Which of the crystals that contain germanium reaches a given mean nearest-neighbour distance

This part of the data set asks which of 13 crystals that contain germanium has a mean nearest-neighbour distance of 1.9641 Å, within 0.0300 Å. The mean nearest-neighbour distance is calculated for one candidate at a time with r2SCAN+rVV10 in the unnamed plane-wave code.

Below, the candidates are listed with their mean atomic mass, which did not need to be calculated for the search.

```
candidate              mean atomic mass (u)
SiGeSn2O8 (P2)                        38.84
Ge2BiSbSe5 (R3m)                      96.76
Mn3CdGe2 (P6/mmm)                     70.41
K2Ge2Pb2O7 (P-3)                      57.68
SiGe3Sn4O16 (Immm)                    40.70
CuGeAsTe (R3m)                        84.67
Ru2SiGe (P2_1)                        75.71
Cu2GeSe2S (Cmc2_1)                    64.95
HfGeO4 (I4_1/a)                       52.52
Ge3SnO4 (I4mm)                        50.07
HfNiGe (half-Heusler)                103.27
Ge2SeS (P1)                           64.07
ZrHfGe2O8 (Pmmm)                      45.25
```

Earlier results for crystals that contain germanium show that those with a higher mean atomic mass mostly have a larger mean nearest-neighbour distance. This guides the choice of candidates. First, Ge2SeS is calculated. Its mean nearest-neighbour distance is 2.4573 Å. The last result is too high, so a crystal with a lower mean atomic mass is next: SiGeSn2O8, whose mean atomic mass is 38.84 u. It gives 1.8433 Å. Drawing a straight line through the last two points gives a mean atomic mass of roughly 43.80 u for the target, and the nearest remaining candidate, ZrHfGe2O8 (45.25 u), yields 1.9576 Å. With this result the search is complete. It took three runs in total.